From 10 crystals that contain cadmium, a crystal with a shear modulus of 17.6 GPa, within 0.8 GPa, was sought. Each candidate was calculated individually with SevenNet-l3i5+D3(BJ) in SevenNet.

Values of the mean nearest-neighbour distance from earlier calculations are given for all candidates in the table that follows.

```
candidate	mean nearest-neighbour distance (Å)
CdAg2GeSe4 (I-42m)	2.4902
CdSe (zinc blende)	2.6525
Zn4CdS5 (R3m)	2.3455
CdPdO3 (Cc)	2.0012
MgZn4CdO6 (Cm)	1.9967
Zn4Cd3Se3S4 (R3m)	2.4152
Na3Li3CdBr8 (C2/m)	2.7942
Mg3Cd3Se2S4 (Cm)	2.6340
MgZn4CdTe6 (Cm)	2.6717
Mg2CdHg2S5 (I-4m2)	2.4938
```

For crystals that contain cadmium, previous results indicated that a larger mean nearest-neighbour distance was mostly accompanied by a lower shear modulus. This trend was used to choose the next candidate.

Starting with CdSe, we obtained 12.3 GPa.

The result was too low, so a crystal with a smaller mean nearest-neighbour distance was chosen next: Mg2CdHg2S5, with a mean nearest-neighbour distance of 2.4938 Å. It gave 13.8 GPa.

The straight line through the previous two results reached the target at a mean nearest-neighbour distance of about 2.0918 Å. Among those left, CdPdO3 was nearest, at 2.0012 Å, and its result was 17.1 GPa.

With this result, the crystal that was looked for had been found.